To determine the share of Hf replaced by Ti that gives HfN (rock salt) a volume per atom of 10.434 Å³ (within 0.100 Å³), I performed calculations with PBEsol in VASP. The available data are limited to the settings 0, 33.3, 66.7 and 100 %.

A first calculation at 33.3 % yields 10.746 Å³.

The result exceeds the target. To learn which way to proceed, I ran a second calculation at 66.7 %, with the result 10.070 Å³. No setting meets the tolerance. The target of 10.434 Å³ lies between the results for 33.3 % and 66.7 %, two neighbouring settings, but neither comes close enough. The nearer of the two is 33.3 %, with 10.746 Å³, and a straight line between the two results reaches the target at about 49 %.